We looked for a crystal with a band gap of 2.568 eV, give or take 0.100 eV, among 10 crystals that contain calcium. Candidates were calculated one by one with PBEsol in Quantum ESPRESSO.

The table below lists the formation energy of each candidate, as found in earlier calculations.

```
candidate           structure  formation energy (eV/atom)
CaMg2BiP                 P3m1                     -0.7122
CaFeH3       cubic perovskite                     -0.4039
CaNiCl5                  C2/c                     -1.2858
Ca2TiNiO6              P4/mmm                     -2.4232
CaScAgN2                  R3m                     -0.6106
Ca3Hf4SnO12              Im-3                     -3.2375
Ca2TeO5                  C2/c                     -2.1751
Ca2ZnP2                I4/mmm                     -0.8409
BaCa3S4                 Pm-3m                     -2.0933
BaCaSi4                C222_1                     -0.3919
```

For crystals that contain calcium, earlier results point to a rule: a higher formation energy usually means a smaller band gap. That guides the choice of candidates. The first candidate is CaFeH3, with a band gap of 0.000 eV. Too low. We move to a lower formation energy and try Ca2TeO5 (-2.1751 eV/atom), which gives 2.520 eV. That matches the target of 2.568 eV, so the search ends here.